Suppose we want the strain normal to the plane of Hg4Se3S (P-43m) to be 3.78 %, within 0.40 %. At which biaxial strain in the (001) plane does this happen? We find out through calculations with PET-MAD-S 1.6+D3(BJ), run in UPET. Only -2.4, -1.2, +1.2 and +2.4 % are available as settings for the runs, and any answer must be chosen from among them.

Our first calculation, at +2.4 %, yields -3.95 %. Because the current value is too low, we need to push it the other way. Here a basic physical fact helps: a crystal that is stretched in a plane usually gets thinner across it. Following it, we choose -1.2 % and obtain 1.91 %.

If we draw a straight line through the two most recent results, it meets the target near -2.3 %. We therefore run at -2.4 %, the closest available setting, and get 3.81 %. This is close enough to 3.78 % to count as a match, so no further runs are needed. In total we made three runs.